## Point defects in crystals that contain tin with a given gap between filled and empty levels

Which of 12 point defects in crystals that contain tin has a gap between filled and empty levels of 2.6 eV, within 0.1 eV? The gap between filled and empty levels is calculated for one candidate at a time with HSE06 in the unnamed code. From earlier calculations, the candidates have the following distances to the site's neighbours.

| candidate | crystal structure | defect | mean distance to neighbours (Å) |
|---|---|---|---|
| Cu2ZnSnS4 | I-42m | W-doped, cell of 40 atoms | 2.310 |
| Cu2ZnSnSe4 | I-4 | Cl-doped, cell of 40 atoms | 2.643 |
| SiGe4SnN8 | I-4 | In-doped, cell of 28 atoms | 2.097 |
| Sn2PbTeSe2 | P2_1 | Au-doped, cell of 24 atoms | 3.132 |
| ZnCuAgSnTe4 | I-4 | In-doped, cell of 32 atoms | 2.800 |
| SnS | Pnma | Ni-doped, cell of 32 atoms | 2.250 |
| BeAg2SnSe4 | I-4 | Cl-doped, cell of 32 atoms | 1.997 |
| SrSnO3 | Imma | 4.17% S | 2.366 |
| SnS2 | Fd-3m | Re-doped, cell of 24 atoms | 2.426 |
| BaAu2SnS4 | C222_1 | V-doped, cell of 32 atoms | 2.239 |
| SnO2 | Pa-3 | Ge-doped, cell of 48 atoms | 1.945 |
| SnTe | rock salt | Ge-doped, cell of 32 atoms | 2.917 |

In earlier results for point defects in crystals that contain tin, those with a larger distance to the site's neighbours mostly showed a smaller gap between filled and empty levels. Candidates are chosen with this in mind.

1. For Cl-doped BeAg2SnSe4, the first candidate, the gap between filled and empty levels comes out as 0.7 eV.
2. To raise the result, Ge-doped SnO2, with a smaller distance to the site's neighbours of 1.945 Å, is calculated next: 2.7 eV.

The search ends here, as this crystal fulfils the requirement.